### A screen of point defects in crystals that contain aluminium for a given substitution energy

This record asks which of 11 point defects in crystals that contain aluminium has a substitution energy of 1.6 eV, to within 0.1 eV. The substitution energy is calculated for one candidate at a time with MACE-MPA-0+D3(BJ) in MACE 0.3.16.

Values of distance to the site's neighbours from earlier calculations are listed for every candidate below.

\begin{tabular}{lrrr}
\hline
candidate & crystal structure & defect & mean distance to neighbours (Å) \\
\hline
Al2SeS & R3m & P-doped, cell of 32 atoms & 2.3228 \\
AlGa3As2P2 & Cm & Zn-doped, cell of 32 atoms & 2.3861 \\
MgZnAl4O8 & F-43m & Ge-doped, cell of 28 atoms & 1.9479 \\
YScAl2N4 & R-3m & C-doped, cell of 32 atoms & 2.2218 \\
AlGa3In2SbAs5 & Cm & Cd-doped, cell of 36 atoms & 2.6675 \\
Al2TeSe & – & Sb-doped, sheet, cell of 36 atoms & 2.6418 \\
Al2In2AsP3 & Pm & Te-doped, cell of 32 atoms & 2.7566 \\
Al8Se7S & Pm & I-doped, cell of 32 atoms & 2.7557 \\
Al2Se2BrCl & Pmm2 & Te-doped, −1.2\% biaxial strain in the (001) plane, cell of 24 atoms & 2.5818 \\
Al3SbAs2 & P3m1 & Sn-doped, cell of 24 atoms & 2.6332 \\
Al2Ga4InSb7 & Cm & Mg-doped, cell of 28 atoms & 2.7629 \\
\hline
\end{tabular}

Earlier work on point defects in crystals that contain aluminium suggests that their distances to the site's neighbours and substitution energies mostly move in opposite directions, a larger distance to the site's neighbours going with a lower substitution energy. That guided the selection here.

Starting with Cd-doped AlGa3In2SbAs5, the calculated substitution energy is 0.2 eV.

As the result falls short of the target, the next candidate has a smaller distance to the site's neighbours. Zn-doped AlGa3As2P2 (2.3861 Å) yields 0.7 eV.

Too low. Moving to a smaller distance to the site's neighbours, the search takes P-doped Al2SeS, at 2.3228 Å, which returns 1.6 eV.

The result lies within the tolerance, which makes this the crystal being looked for.